**The mean nearest-neighbour distance of ScP (rock salt) as a function of pressure**

The question for ScP (rock salt) is at which pressure its mean nearest-neighbour distance reaches 2.521 Å, within 0.005 Å. We answer it with PBEsol calculations in GPAW. We cannot choose the setting freely, because runs are possible only at 0, 4, 8, 12 and 16 GPa.

The first run, at 0 GPa, gives 2.626 Å.

Our current result is too high. We know from physics that pressure usually brings the atoms closer together. This points to 4 GPa as the next setting, and the calculation gives 2.594 Å.

The linear estimate from the last two runs is about 13.1 GPa. The nearest available setting is 12 GPa, and there the value is 2.543 Å.

A linear estimate based on the last two runs places the target at roughly 15.5 GPa. At 16 GPa, the closest setting we can use, the result is 2.521 Å.

This result is close enough to the target of 2.521 Å, and the search stops after four runs.